The aim is to find, by calculation with PBEsol in GPAW, the thickness of a film with (10-10) faces for which the minimum direct gap of InAs (wurtzite) equals 0.78 eV within 0.05 eV. Calculations are available at 3.7, 7.5, 11.2 and 14.9 Å and at no other settings.

The first run, at 3.7 Å, gives 1.41 eV. The first run was placed at one end of the range of settings, and its result came out too high. Only settings on one side are left to try, so the search moves to 7.5 Å, which gives 0.81 eV. The target of 0.78 eV is thereby met within the tolerance, after two runs in all.